# Finding the strain along [010] under uniaxial stress that gives NaGaSi2O6 (C2/c) the desired minimum direct gap

Calculations with PBE in Quantum ESPRESSO were used to determine at which strain along [010] under uniaxial stress the minimum direct gap of NaGaSi2O6 (C2/c) comes to 4.25 eV, within 0.01 eV. Runs are available at 0, +0.75, +1.5 and +2.25 % and at no other settings, which means the setting in question can only be one of these.

The initial run is made at +1.5 % and gives 4.17 eV. This is too low, and since one run alone does not show which way to go, a second run is made at +2.25 %, giving 4.13 eV. From a straight line through the last two runs, the target should be reached at about 0.00 %. The next run is therefore made at 0 %, the nearest setting available, and gives 4.25 eV. That is close enough to 4.25 eV to fall within the tolerance, and no further runs were needed.